The task is to find the biaxial strain in the (10-10) plane that brings the strain normal to the plane of Zr2Nb4C3N3 (P3m1) to -0.7 %, within 0.1 %, using PBE in VASP. Before guessing, remember that the setting can only be -2.4, -1.2, +1.2 and +2.4 %, because those are the runs we are able to do.

Starting with -1.2 %, the result is 0.7 %. Here is the reasoning. The value is too high, and a crystal that is stretched in a plane usually gets thinner across it. Following that, we pick +2.4 % and get -1.4 %.

From a linear estimate based on the last two runs, the target should be near +1.2 %, so the next run is at +1.2 %, the nearest available, giving -0.7 %. That is within the tolerance, so we stop.